We ask at which biaxial strain in the (010) plane the volume per atom of Ge4SnTe4Se (Cm) reaches 29.0 Å³, within 0.1 Å³. We answer this with r2SCAN calculations in VASP. Calculations are available only at -2, -1, 0, +1 and +2 %.

At 0 %, the first calculation yields 28.1 Å³.
The result to date is too low. The next step follows from the fact that stretching a crystal usually gives it more volume. Setting +2 % gives 29.0 Å³.
With this result inside the tolerance, the search stops.